Searching crystals of space group P4mm that contain antimony for a given density of states near the Fermi level

Problem: 8 crystals of space group P4mm that contain antimony are candidates for a density of states near the Fermi level of 0.9 states/eV per atom, within 0.1 states/eV per atom. We calculate them one by one with LDA in VASP. Known beforehand is the mean atomic mass of every candidate:

```
candidate   mean atomic mass (u)
BaNbAg2Sb4                 116.6
Co3Ni3Sb2                   74.5
BaHfAg2Sb4                 127.3
BaScAg2Sb4                 110.6
BaTiAg2Sb4                 111.0
BaZrAg2Sb4                 116.4
Co3Cu3Sb2                   76.4
Co3Pd3Sb2                   92.4
```

For crystals of space group P4mm that contain antimony, earlier results show that those with a higher mean atomic mass mostly have a lower density of states near the Fermi level, so the choice follows mean atomic mass. First, BaHfAg2Sb4. Its density of states near the Fermi level comes out as 0.4 states/eV per atom. Too low, so the next pick has a lower mean atomic mass: Co3Cu3Sb2, 76.4 u, giving 0.8 states/eV per atom. Co3Cu3Sb2 gives 0.8 states/eV per atom, close enough to 0.9 states/eV per atom. Two runs were needed.